At what share of Ni replaced by Pd does the lattice parameter c of LaNi5 (P6/mmm) reach 3.9373 Å, within 0.0300 Å? Calculations with r2SCAN in VASP answer this. Runs are available only at 0, 20, 60, 80 and 100 %.

The first run, at 80 %, gives 4.3881 Å. Too high. A single run cannot show the direction, so 20 % is tried next. It gives 4.0059 Å. The next setting comes from a straight line through the last two runs, which gives about 9 %. The nearest available choice is 0 %. The run there gives 3.9424 Å. This lies close enough to the target of 3.9373 Å. The search stops after three runs.